The question is at which biaxial strain in the (0001) plane the volume per atom of NbSbS4 (P-6m2) reaches 20.229 Å³, within 0.040 Å³. I answered it with calculations using PBE+D3(BJ) in the unnamed code. Runs were only possible at -1, 0, +1 and +2 %, so the answer is limited to those points.

A first run at +2 % yields 20.717 Å³. Here the physics helps: stretching a crystal usually gives it more volume. With the current value too high, the search moves to 0 %, giving 20.230 Å³. With that, the target is met within tolerance and no further runs are needed.